Identification of a crystal with a prescribed density of states near the Fermi level among films that contain tantalum

To identify which of 10 films that contain tantalum reaches a density of states near the Fermi level of 0.67 states/eV per atom within 0.02 states/eV per atom, the density of states near the Fermi level is calculated candidate by candidate with r2SCAN as implemented in VASP.

Values of the mean nearest-neighbour distance are available from earlier calculations for all candidates and are collected in the table below.

| candidate | crystal structure | film | mean nearest-neighbour distance (Å) |
|---|---|---|---|
| Hf2TaC3(001) | Immm | 14.5 Å | 2.22 |
| TaNbP2(010) | Pmm2 | 14.9 Å | 2.49 |
| Ti2TaW3(11-20) | P3m1 | 4.5 Å | 2.56 |
| HfTa2Ge6(001) | C222 | 6.8 Å | 2.65 |
| TaNbC2(11-20) | P-6m2 | 5.5 Å | 2.08 |
| TaNbCN(11-20) | P3m1 | 7.5 Å | 2.09 |
| TaW(010) | Cmme | 9.2 Å | 2.74 |
| TiTaSi2Ge2(100) | C2 | 6.4 Å | 2.56 |
| TaB2(11-20) | P6/mmm | 7.7 Å | 1.98 |
| TaN(11-20) | WC type | 8.8 Å | 2.15 |

Among films that contain tantalum, a larger mean nearest-neighbour distance has been found in earlier results to go mostly with a higher density of states near the Fermi level, and the selection was guided accordingly.

1. The first crystal examined is TiTaSi2Ge2(100), and its density of states near the Fermi level is 0.49 states/eV per atom.
2. This result is too low, so a crystal with a larger mean nearest-neighbour distance is taken next: TaW(010), with a mean nearest-neighbour distance of 2.74 Å. It gives 0.73 states/eV per atom.
3. Linear estimation based on the previous two results points to a mean nearest-neighbour distance of about 2.70 Å. Accordingly, HfTa2Ge6(001), with 2.65 Å, is calculated next, giving 0.68 states/eV per atom.

This crystal is therefore the one that was sought, and the search was concluded after three runs.